We look for a crystal among 8 films that contain niobium with an electron affinity of 4.195 eV. A result within 0.060 eV counts. Each candidate is calculated on its own with LDA in SIESTA. The relaxation of the structures was done beforehand, with PBEsol.

The following table gives the band gap of every candidate, taken from earlier calculations.

| candidate | crystal structure | film | band gap (eV) |
|---|---|---|---|
| LiNbO3(11-20) | R3c | 10.3 Å | 3.003 |
| YNbO4(001) | P2/c | 7.9 Å | 3.561 |
| NbVO5(010) | Cm | 7.4 Å | 1.842 |
| NbAlO4(010) | Pnc2 | 6.9 Å | 2.720 |
| LiNbS3(11-20) | R-3 | 9.2 Å | 0.768 |
| NbGaO4(100) | C2/m | 11.9 Å | 3.158 |
| TaNbAg2O6(11-20) | R-3 | 5.5 Å | 2.265 |
| NaNbO3(11-20) | R3c | 11.0 Å | 2.426 |

Among films that contain niobium, a larger band gap mostly goes with a smaller electron affinity. This is known from earlier results. It guided my choice.

The search begins with LiNbS3(11-20). Its electron affinity is 5.630 eV. The value is too high, so the next crystal needs a larger band gap. We try NaNbO3(11-20) (2.426 eV) and get 4.242 eV. This is within the tolerance. So this crystal is the one, found after two runs.